We looked for a crystal among 14 crystals of space group R-3m whose density is 5.67 g/cm³, within 0.30 g/cm³, calculating one candidate at a time using PBEsol in the unnamed plane-wave code.

The mean atomic mass of every candidate is already known and is listed below.

```
candidate,mean atomic mass (u)
CuRhO2,49.61
Mg5Cd3O8,36.67
CuPd,84.98
Br,79.90
KBr,59.50
Mg2NCl,24.52
Se,78.97
LiCrO2,22.73
TlBiTe2,167.14
Y,88.91
WSe2,113.93
NiPt,126.89
Mg,24.30
Mo2N,68.64
```

The choice is guided by earlier results for crystals of space group R-3m. In these, crystals with a higher mean atomic mass mostly also have a higher density.

A first calculation for Mg yields a density of 1.79 g/cm³. The value falls short, which points to a crystal with a higher mean atomic mass. Next is Mo2N (68.64 u), giving 9.70 g/cm³. A straight-line estimate through the last two results lands at a mean atomic mass of about 46.05 u. Since CuRhO2, at 49.61 u, is closest among the rest, it was run next and gave 7.16 g/cm³. A linear estimate from the last two results points to a mean atomic mass near 38.45 u. The closest remaining candidate is Mg5Cd3O8, at 36.67 u, which yields 5.65 g/cm³. So this is the crystal we were after, and no further candidates need checking.